The aim is to find, among 13 crystals of space group R-3m, a crystal with a transverse speed of sound of 2.176 km/s, allowing 0.100 km/s. Calculations with MACE-MPA-0+D3(BJ) in MACE 0.3.16 are done for one candidate after another. For each candidate, the table below lists the volume per atom obtained in earlier calculations.

<table>
<tr><th>candidate</th><th>volume per atom (Å³)</th></tr>
<tr><td>Si4BiSb3O14</td><td>10.7</td></tr>
<tr><td>HfSi5N8</td><td>9.1</td></tr>
<tr><td>YAl2CNO</td><td>12.1</td></tr>
<tr><td>KBiS2</td><td>26.6</td></tr>
<tr><td>Sn2TeS3</td><td>25.0</td></tr>
<tr><td>Y3Sc4N7</td><td>12.6</td></tr>
<tr><td>YSc2In2N5</td><td>12.4</td></tr>
<tr><td>Al2AsCNO</td><td>11.4</td></tr>
<tr><td>Cs2HgS2O6</td><td>18.7</td></tr>
<tr><td>CaZn3O4</td><td>10.8</td></tr>
<tr><td>KYS2</td><td>25.2</td></tr>
<tr><td>Zn3CdO4</td><td>10.7</td></tr>
<tr><td>Sn2SeS3</td><td>23.5</td></tr>
</table>

Within crystals of space group R-3m, earlier results link a larger volume per atom to a lower transverse speed of sound in most cases, which offers a guide for the search.

The search starts with HfSi5N8, whose transverse speed of sound is found to be 6.214 km/s.

As the value is too high, the next candidate should have a larger volume per atom. For KBiS2, with 26.6 Å³, the calculation gives 2.208 km/s.

Since this result falls within the tolerance, this is the crystal that was sought, found after two runs.